Finding a target elastic constant C11 among crystals that contain lithium

Among 9 crystals that contain lithium, we look for one that reaches an elastic constant C11 of 58.57 GPa, within 6.00 GPa, calculating each candidate with PET-OMAD-S in UPET 0.3.1.

Earlier calculations provide the following values of the volume per atom for the candidates.

\begin{tabular}{lrr}
\hline
candidate & structure & volume per atom (Å³) \\
\hline
LiGa2Rh & Heusler & 13.393 \\
LiAgCl2 & P4/mmm & 19.053 \\
Li6MgCl8 & Fm-3m & 17.562 \\
Li2MoSnO6 & R3 & 10.377 \\
Li2AgSn & F-43m & 17.003 \\
LiBeP & P4/nmm & 12.755 \\
LiAlAu2 & Heusler & 14.939 \\
LiPN2 & I-42d & 9.344 \\
Li3N & P6\_3/mmc & 8.421 \\
\hline
\end{tabular}

Earlier results for crystals that contain lithium guide the search. In these crystals, the elastic constant C11 is mostly lower when the volume per atom is larger.

1. The first candidate, Li6MgCl8, gives 50.99 GPa.
2. The result lies below the target. We therefore turn to Li2AgSn, whose volume per atom of 17.003 Å³ is smaller, and obtain 61.35 GPa.

This value meets the target of 58.57 GPa, so the search has found its crystal.